Which of 12 crystals that contain magnesium has a Young's modulus of 155.13 GPa within 5.00 GPa? Young's modulus is calculated one candidate at a time with SevenNet-l3i5 in SevenNet 0.13.0.

Each candidate's volume per atom is already known from earlier calculations:

<table>
<tr><th>candidate</th><th>volume per atom (Å³)</th></tr>
<tr><td>MgZn3Cd2O6 (R3)</td><td>13.8</td></tr>
<tr><td>Mg6Se5S (R3)</td><td>26.3</td></tr>
<tr><td>BaMgSeO (Pm)</td><td>24.2</td></tr>
<tr><td>Mg3ScGaO6 (R3m)</td><td>11.9</td></tr>
<tr><td>MgHfO3 (Cm)</td><td>11.0</td></tr>
<tr><td>MgZnHg2Te4 (I-4)</td><td>34.4</td></tr>
<tr><td>Mg3AlInO6 (R3m)</td><td>11.8</td></tr>
<tr><td>Mg4TeSeS2 (P3m1)</td><td>26.6</td></tr>
<tr><td>MgMoO4 (Cmcm)</td><td>13.9</td></tr>
<tr><td>MgCo4Ge (P-6m2)</td><td>12.0</td></tr>
<tr><td>Mg4ZnCdO6 (Cm)</td><td>13.0</td></tr>
<tr><td>Sr2CaMgC4O12 (Pm)</td><td>12.2</td></tr>
</table>

The search is guided by earlier results for crystals that contain magnesium: where the volume per atom is larger, the Young's modulus is mostly lower.

The first candidate, MgZn3Cd2O6, gives 84.38 GPa. Since the target is undershot, the next candidate is MgHfO3, whose volume per atom is smaller at 11.0 Å³, and it returns 153.16 GPa. Close enough to 155.13 GPa, so this is the crystal sought.